## Screening crystals that contain nitrogen by band gap

Here we go through 8 crystals that contain nitrogen, calculating the band gap of one at a time with PBEsol+D3 in GPAW 26.7.0, until one reaches 1.38 eV within 0.10 eV. Before these calculations, all structures had been relaxed with r2SCAN.

Each candidate's mean atomic mass is available in advance, as listed below.

| candidate | structure | mean atomic mass (u) |
|---|---|---|
| CN | Pnnm | 13.0 |
| AlGa3As3N | Pmm2 | 59.4 |
| MgZnIn2Si2N6 | P1 | 38.3 |
| SiCN2 | Pmn2_1 | 17.0 |
| Ga4B2Sb3N3 | Cm | 59.0 |
| GaAlN2 | Cm | 31.2 |
| Ga4B2As3N3 | Cm | 47.3 |
| ZnInSiN3 | Cc | 41.7 |

Among crystals that contain nitrogen, a higher mean atomic mass has in earlier results mostly gone with a smaller band gap, and we use this to pick the next candidate. For GaAlN2, the first candidate, the band gap is 2.98 eV. This is too high, so we go to a crystal with a higher mean atomic mass: Ga4B2As3N3, whose mean atomic mass is 47.3 u. It gives 0.00 eV. Linear estimation from the last two results points to a mean atomic mass of about 39.8 u. Next is MgZnIn2Si2N6, closest at 38.3 u, giving 1.82 eV. A linear estimate from the last two results places the target near a mean atomic mass of 40.5 u. The closest remaining candidate is ZnInSiN3, with 41.7 u. It gives 1.58 eV. To sum up the search: to reach 1.38 eV, the wanted crystal would need a mean atomic mass somewhere between 41.7 u and 47.3 u. This follows from the rule we used and from the results we already have. Among the candidates not yet tried, none has a mean atomic mass in that range, so we end the search here. The best we reached was 1.58 eV, for ZnInSiN3.